For GaAl3N4 (P-4m2), the biaxial strain in the (110) plane is sought at which the minimum direct gap equals 4.54 eV, within 0.01 eV. Calculations with HSE06@PBE, carried out in GPAW, provide the answer. These calculations start from structures that had been relaxed with r2SCAN. It should be understood that results can be obtained solely at -3.6, -2.4, -1.2 and 0 %.

The search begins at 0 %, where the value obtained is 4.64 eV. The first run used a setting at one end of the available range, and its result was too high. Only settings on one side therefore remain, and the next run uses -2.4 %, which gives 4.53 eV. The deviation from the target is within the tolerance, and the search ends here. Interpolated between the runs, the exact target of 4.54 eV lies at approximately -2.18 %.